**Strain normal to the plane of Zr2SnC (P6_3/mmc) versus biaxial strain in the (0001) plane: search for a target value**

For Zr2SnC (P6_3/mmc), the biaxial strain in the (0001) plane giving a strain normal to the plane of -0.9 % (within 0.2 %) is determined by SevenNet-0 calculations in SevenNet. The available settings are limited to -1.5, -0.75, +0.75 and +1.5 %.

We start at +1.5 % and obtain -1.6 %. The current value is too low, and a crystal that is stretched in a plane usually gets thinner across it. The search therefore moves to +0.75 %, which yields -0.8 %. With the target of -0.9 % met within tolerance, no further run is needed. The search took two runs. Interpolation between the runs places exactly -0.9 % at about +0.844 %.